**Locating a required effective hole mass among crystals that contain zinc**

Target: an effective hole mass of 0.588 mₑ ± 0.050 mₑ. Candidates: 12 crystals that contain zinc. Method: r2SCAN, VASP, one candidate per run.

Values of band gap from earlier calculations are given for all candidates in the table below.

```
candidate            band gap (eV)
Zn2SiSnSb4 (I-4)               0.6
Mg4ZnO5 (I4/mmm)               3.5
MgZnCd3Te5 (R3m)               1.4
ZnCd2HgSe2S2 (Aem2)            0.8
ZnHgSe2 (Cm)                   0.4
ZnGeO3 (R-3)                   3.1
Zn2Cd3HgTe6 (Cm)               0.8
ZnIn2S4 (I-4)                  2.1
ZnO (wurtzite)                 1.2
Ta2Zn4O9 (P-3c1)               3.5
Zn4Hg2Te4SeS (C2)              0.6
MgZnS2 (Cm)                    3.4
```

The choice is guided by earlier results for crystals that contain zinc: in most of them, a larger band gap is accompanied by a larger effective hole mass.

First to be calculated is ZnHgSe2, with 0.136 mₑ. This is too low, so a crystal with a larger band gap is taken next: ZnO, with 1.2 eV. It gives 0.561 mₑ. The result matches the target of 0.588 mₑ, so this crystal is the one looked for, found after two runs.